**Finding the strain along [001] under uniaxial stress that gives MgZn3Cd2O6 (Cm) the wanted transverse strain**

We want to find the strain along [001] under uniaxial stress that brings the transverse strain of MgZn3Cd2O6 (Cm) to 0.95 %, within 0.10 %. The transverse strain is calculated with MACE-MPA-0, using MACE. Calculations can be run only at the following settings: -3, -1.5, +1.5 and +3 %.

The search begins at -3 %. The result is 1.17 %.

So far the result is too high. It is known that a crystal that is stretched in one direction usually shrinks across it, and this points to -1.5 % as the next setting. That run gives 0.59 %. Between -3 % and -1.5 %, two adjacent settings, the result passes through 0.95 %, yet neither setting lands within the tolerance. The closest result is 1.17 %, from -3 %. A linear estimate places 0.95 % at roughly -2.4 %.